The aim is the share of Se replaced by Te at which HfSe2 (CdI2 type) has a mean nearest-neighbour distance of 2.70 Å, to within 0.01 Å. Calculations use PBE+D3(BJ) in GPAW 26.7.0. Only the settings 0, 25, 50, 75 and 100 % are available for calculation, and no values in between can be run.

The search begins at 100 %, with a result of 2.87 Å. The search began at the limit of the available settings, and the result there was too high. With only one direction left open, the next run took 75 % and returned 2.80 Å. Drawing a straight line through the last two results puts the target near 39 %. The run at 50 %, the nearest setting, gives 2.73 Å. That moved toward the target without reaching it, so the search goes on to 25 %, which gives 2.70 Å. Since the result is within the tolerance, the search ends.

Each run mentioned above appears in the table below, listed in the order it was made.

| share replaced (%) | mean nearest-neighbour distance (Å) |
|---|---|
| 100 | 2.87 |
| 75 | 2.80 |
| 50 | 2.73 |
| 25 | 2.70 |